We look for the biaxial strain in the (0001) plane that brings the mean nearest-neighbour distance of CuAgBr2 (P3m1) to 2.5257 Å, with a tolerance of 0.0009 Å, using PET-OMat-S calculations in UPET 0.3.1. Calculations are possible at 0, +0.5, +1 and +1.5 %, but not at any setting in between.

At 0 %, the first calculation gives 2.5233 Å. At this stage the value is too low. We know that stretching a crystal usually moves its atoms apart, so we move to +0.5 % and obtain 2.5276 Å. Neither 0 % nor +0.5 % gives a result within the tolerance, even though the target of 2.5257 Å lies between them and they are adjacent settings. The closest result is that of +0.5 %, namely 2.5276 Å, and a linear estimate places the target at about +0.28 %.